At which biaxial strain in the (001) plane does the mean nearest-neighbour distance of Dy2TeO2 (I4/mmm) reach 2.518 Å, within 0.001 Å? Calculations with PBE in VASP 6.6.1 answer this. Keep in mind that the crystal can be computed at -0.75, 0, +0.75 and +1.5 % only.

A first run is made at −0.75 %, and it gives 2.494 Å. It is known that stretching a crystal usually moves its atoms apart. Since the value so far is too low, this points the search toward 0 %, and that setting gives 2.502 Å. From a straight line through the two latest points, the target should be near +1.50 %. At +1.5 %, the nearest possible setting, we get 2.518 Å. That result is close enough to 2.518 Å, and the search stops after three runs.